# Finding the biaxial strain in the (001) plane that gives CaHfNi2C2 (P-4m2) a wanted density

The aim is to find the biaxial strain in the (001) plane at which CaHfNi2C2 (P-4m2) has a density of 7.43 g/cm³, to within 0.02 g/cm³. Runs are made with AM05 in VASP 6.6.1. The calculations are limited to -3, -2, -1 and 0 %, and no other settings are possible.

We start at 0 % and obtain 7.11 g/cm³. The value so far is too low. Since stretching a crystal usually lowers its density, the next setting should lie on the side that corrects this, so the next run uses -1 %. It gives 7.22 g/cm³.

Drawing a straight line through the last two points puts the target near -2.9 %. We run at -3 %, the closest setting, and get 7.43 g/cm³. That is close enough to the target 7.43 g/cm³, and the search ends after three runs.